**Solution: the share of Te replaced by S needed for a given volume per atom of PbTe (rock salt)**

At which share of Te replaced by S does the volume per atom of PbTe (rock salt) reach 28.01 Å³, within 0.40 Å³? Calculations with PBEsol in VASP answer this. We are restricted to runs at 0, 25, 50, 75 and 100 %.

We start at 25 %. The result is 31.68 Å³. The first result exceeds the target. A second point is needed to see the direction, so we calculate at 50 % and get 29.80 Å³.

The linear estimate from the last two runs is about 74 %. The closest setting we can use is 75 %, and there the result is 27.78 Å³. So 75 % is the setting we were looking for: it gives 27.78 Å³, which meets the target, and it took three runs to get there.